Among 12 crystals with the wurtzite structure, we look for a band gap of 5.5 eV within 0.2 eV. Candidates are run one after another, with RPBE in GPAW 26.7.0. All crystal structures had been relaxed with PBEsol before these calculations.

Known values of the mean atomic mass for the candidates:

| candidate | mean atomic mass (u) |
|---|---|
| SiC | 20.0 |
| CuCl | 49.5 |
| BN | 12.4 |
| LiCl | 21.2 |
| InAs | 94.9 |
| AlN | 20.5 |
| InSb | 118.3 |
| AlP | 29.0 |
| CdSe | 95.7 |
| AgCl | 71.7 |
| ZnTe | 96.5 |
| AlAs | 51.0 |

We use a trend from earlier results for crystals with the wurtzite structure: where the mean atomic mass is higher, the band gap is mostly smaller.

First candidate: SiC, with 2.3 eV. Too low. Next is BN, whose mean atomic mass is lower, at 12.4 u. The result is 5.5 eV. The result meets the target of 5.5 eV, so this is our crystal.